## Memo: which of the sheets that contain indium meets the wanted minimum direct gap

The question is which of 11 sheets that contain indium has a minimum direct gap of 2.16 eV, within 0.05 eV. I calculate the minimum direct gap with PBE+D3(BJ) in VASP, one candidate at a time.

Earlier calculations give the mean nearest-neighbour distance for each candidate, as follows.

| candidate | form | mean nearest-neighbour distance (Å) |
|---|---|---|
| NbInP2Br2 | single layer | 2.53 |
| InBiS3 | single layer | 2.67 |
| GaIn5Te3Se3 | 2 layers | 2.65 |
| AlInS3 | single layer | 2.40 |
| InAgI4 | 3 layers | 2.94 |
| Ga3InSe4 | 2 layers | 2.49 |
| GaIn3Te2Se2 | single layer | 2.65 |
| GaInSe2 | parallel, Se over Se | 2.57 |
| ScInSe3 | single layer | 2.59 |
| In2BrClO2 | 2 layers | 2.31 |
| In2S3 | single layer | 2.58 |

Earlier results for sheets that contain indium show that those with a larger mean nearest-neighbour distance mostly have a smaller minimum direct gap. This relation guides the choice among the candidates.

1. Starting with In2S3, I obtain a minimum direct gap of 1.27 eV.
2. The value lies below the target, which points to a smaller mean nearest-neighbour distance. The next candidate is In2BrClO2, with 2.31 Å, and it yields 2.17 eV.

That matches the target of 2.16 eV, and the search ends after two runs.